The question for this entry: at which pressure does the mean nearest-neighbour distance of Zr4Ru2N (Fd-3m) reach 2.399 Å, within 0.003 Å? We answer it with PBEsol calculations in VASP. Calculations can be done at 0, 4, 8 and 16 GPa, and at no other setting.

At 4 GPa the result is 2.439 Å. Our last value was too high, and since pressure usually brings the atoms closer together, we know where to look next. The run at 8 GPa gives 2.424 Å. From the last two runs, a straight line predicts the target at roughly 14.7 GPa. The nearest setting on offer is 16 GPa. It yields 2.398 Å. This is close enough to the target of 2.399 Å, and the search stops after three runs.